Using PBE in FLEUR, I searched for the biaxial strain in its plane at which Sb2Te3 (single layer) has a band gap of 0.630 eV, with a tolerance of 0.007 eV. In practice, runs were possible at the following settings and no others: -0.5, 0, +0.5 and +1 %.

The search began with a run at 0 %, giving 0.691 eV. Since this is too high and a single run gives no direction, a second run followed at −0.5 %, giving 0.738 eV.

A linear estimate from the last two runs puts the target at roughly +0.65 %, so the next run was at +0.5 %, the closest setting available. It gives 0.632 eV. Since this is within the tolerance, the search stopped at this point, having taken three runs.

The following table brings together all of the runs, listed in the order they were completed.

```
strain (%)  band gap (eV)
0                   0.691
−0.5                0.738
0.5                 0.632
```